The question here is at which strain along [0001] under uniaxial stress the elastic constant C11 of B2SbP (R3m) reaches 275.98 GPa, within 0.50 GPa. We'll answer it with PBEsol calculations in Quantum ESPRESSO. Keep in mind that the choices are -3, -1.5, 0, +1.5 and +3 %. We can't do a run at any other setting.

Our first run is at 0 %, and it comes out at 280.66 GPa. We're over the target. To see which way things go, we try -1.5 %, and that gives 282.80 GPa.

A linear estimate based on the last two runs says about +3.3 %. The nearest setting we have is +3 %, giving 275.64 GPa. This is close enough to 275.98 GPa, within the tolerance, so the search is done after three runs.